**Locating a required ionisation energy among films with (100) faces**

Task: search 11 films with (100) faces for an ionisation energy of 5.0 eV within 0.1 eV, running r2SCAN in VASP 6.6.1 for one candidate at a time. Start from mean nearest-neighbour distance, known for each candidate from earlier calculations.

\begin{tabular}{lrrr}
\hline
candidate & crystal structure & film & mean nearest-neighbour distance (Å) \\
\hline
CsAuBr3(100) & I4/mmm & 15.3 Å & 2.7406 \\
SnO2(100) & rutile & 12.1 Å & 2.0385 \\
Zn3TeSeS(100) & Imm2 & 4.0 Å & 2.3447 \\
In3As2P(100) & Imm2 & 4.3 Å & 2.5331 \\
LiGaO2(100) & Pna2\_1 & 8.1 Å & 1.8069 \\
AlInAs2(100) & Pmn2\_1 & 6.2 Å & 2.4863 \\
Ga5As4P(100) & Imm2 & 7.9 Å & 2.3943 \\
HfGeO4(100) & Cmmm & 6.5 Å & 1.8775 \\
Ga2AsN(100) & Pmn2\_1 & 3.6 Å & 1.9927 \\
LaLuO3(100) & P2\_1/m & 11.9 Å & 2.2272 \\
Al2InSb3(100) & Imm2 & 8.9 Å & 2.6906 \\
\hline
\end{tabular}

Guide: in earlier results for films with (100) faces, the ionisation energy is mostly lower where the mean nearest-neighbour distance is larger.

Candidate 1 is Ga5As4P(100), which gives 5.3 eV. The result is above the target, so we move to a larger mean nearest-neighbour distance and take AlInAs2(100), at 2.4863 Å. Result: 5.5 eV. AlInAs2(100) goes the wrong way, contrary to the rule of thumb. So mean nearest-neighbour distance is not the whole story. We go on. Since the value is too high, Al2InSb3(100) follows, its mean nearest-neighbour distance being larger at 2.6906 Å. It yields 5.0 eV. This crystal meets the tolerance and ends the search.